### Screening of crystals of three elements for a target electronic permittivity

Which of 9 crystals of three elements has an electronic permittivity of 5.36, within 0.10? Candidates are calculated one after another with r2SCAN, run in the unnamed code.

Known minimum direct gap of the candidates, from previous calculations:

```
candidate  structure  minimum direct gap (eV)
BaSrO2          R-3m                    3.030
GaPO4            I-4                    5.839
Cs2TeCl6       Fm-3m                    3.074
Lu2Si2O7        C2/m                    5.312
ZnCd3S4        I-42m                    1.731
YVO4          I4_1/a                    3.175
K3I2Cl         P-3m1                    4.456
RbInS2        I4/mcm                    2.720
HfSi3O8         C222                    5.660
```

Earlier results for crystals of three elements show that those with a larger minimum direct gap mostly have a lower electronic permittivity. This was used to guide the choice. First candidate: K3I2Cl. Result: 2.61. Since the last value falls short of the target, a candidate with a smaller minimum direct gap is chosen. ZnCd3S4 (1.731 eV) gives 5.51. Since the last value exceeds the target, a candidate with a larger minimum direct gap is chosen. RbInS2 (2.720 eV) gives 4.35. No crystal was found after three runs. A minimum direct gap between 1.731 eV and 2.720 eV is indicated by the results and by the rule that guided the search. No untried candidate lies in this interval. The nearest value obtained was 5.51, for ZnCd3S4.